Matching a set work function across films that contain platinum

The question is which of 11 films that contain platinum has a work function of 4.53 eV, within 0.03 eV. The work function is calculated for one candidate at a time with PBEsol in GPAW 26.7.0. Earlier calculations give the mean nearest-neighbour distance of each candidate. The table lists these values.

<table>
<tr><th>candidate</th><th>crystal structure</th><th>film</th><th>mean nearest-neighbour distance (Å)</th></tr>
<tr><td>Pt2SiGe(100)</td><td>Pmn2_1</td><td>7.3 Å</td><td>2.41</td></tr>
<tr><td>PtSi(010)</td><td>Pnma</td><td>3.6 Å</td><td>2.43</td></tr>
<tr><td>YGaPt(10-10)</td><td>P-62m</td><td>18.9 Å</td><td>2.72</td></tr>
<tr><td>PtGe2(010)</td><td>Pnnm</td><td>6.2 Å</td><td>2.47</td></tr>
<tr><td>PtIrGe2(100)</td><td>Pmn2_1</td><td>5.5 Å</td><td>2.44</td></tr>
<tr><td>Ga2Pt2Ge(0001)</td><td>–</td><td>10 Å, Ge at the surface</td><td>2.58</td></tr>
<tr><td>PtGe(010)</td><td>Pnma</td><td>7.4 Å</td><td>2.46</td></tr>
<tr><td>PtF4(100)</td><td>Fdd2</td><td>7.0 Å</td><td>1.88</td></tr>
<tr><td>Zn2PdPt(001)</td><td>Cmcm</td><td>4.0 Å</td><td>2.61</td></tr>
<tr><td>PtPb(11-20)</td><td>NiAs type</td><td>8.6 Å</td><td>2.74</td></tr>
<tr><td>Hf2NiPtGe2(11-20)</td><td>R3m</td><td>6.3 Å</td><td>2.47</td></tr>
</table>

For films that contain platinum, the mean nearest-neighbour distance and the work function tend to move in opposite directions. A larger mean nearest-neighbour distance usually means a smaller work function. The search uses this pattern. The first candidate is PtF4(100). Its work function comes out as 8.02 eV. The target is lower. Hence Ga2Pt2Ge(0001) is tried, whose mean nearest-neighbour distance is larger at 2.58 Å. Its value is 4.54 eV. With this result the search is complete after two runs. This crystal is the answer.